The task is to find, among 13 crystals of two elements, a crystal with a Debye temperature of 98.08 K, give or take 10.00 K. Calculations with MACE-MPA-0, carried out in MACE, are made for one candidate after another. For each candidate, the mean atomic mass is known in advance, as shown in the following table.

\begin{tabular}{lr}
\hline
candidate & mean atomic mass (u) \\
\hline
Li2Se (antifluorite) & 30.95 \\
NbAu (P4/nmm) & 144.94 \\
NdS (rock salt) & 88.15 \\
Ni3Cu (Cu3Au type) & 59.91 \\
LaNd (R-3m) & 141.57 \\
W6Mo (C2/m) & 171.28 \\
Bi5Sb3 (R3m) & 176.27 \\
AgPb3 (Cu3Au type) & 182.37 \\
TiMo2 (cubic Laves) & 79.92 \\
Ni7Au (Fm-3m) & 75.98 \\
CrMo3 (Fm-3m) & 84.96 \\
ZnSe (zinc blende) & 72.18 \\
NbMo (I4\_1/amd) & 94.43 \\
\hline
\end{tabular}

Since earlier results for crystals of two elements show that a higher mean atomic mass mostly goes with a lower Debye temperature, the mean atomic mass of each candidate serves as a guide in choosing which one to try.

We start with TiMo2, for which the calculation gives 394.22 K. That result is too high, so a crystal with a higher mean atomic mass comes next: AgPb3, whose mean atomic mass is 182.37 u. It gives 96.78 K. This crystal is therefore the one the search was looking for.